The task is to find the strain along [010] under uniaxial stress at which In3Ni2Au (Cmmm) has a density of 9.49 g/cm³, allowing a deviation of 0.01 g/cm³. To do so, we perform calculations with PET-OMat-S in UPET. It should be kept in mind that runs are possible at -1, 0, +1 and +2 % and at no other settings.

A first calculation is made at 0 %. The result is 9.46 g/cm³.

The current value is too low. From physics we expect the following: stretching a crystal usually lowers its density. Following this, we continue with −1 % and obtain 9.49 g/cm³.

This is within the tolerance of the target, so the search ends here after two runs.